**Notes on pressure and the target band gap of TiSnPb2O6 (Pmm2)**

Target: a band gap of 3.55 eV for TiSnPb2O6 (Pmm2), within 0.01 eV. To get there, the pressure is changed and each run is calculated in VASP 6.6.1 with HSEsol. Geometries come from an earlier relaxation with PBEsol. Calculations are limited to 0, 2, 4, 6 and 8 GPa.

Starting at 0 GPa, the calculation gives 3.35 eV.
First run used the outermost setting, and the value was too low. That leaves settings on one side only. Next: 4 GPa, which gives 3.55 eV.
Target reached, and the search ends after two runs.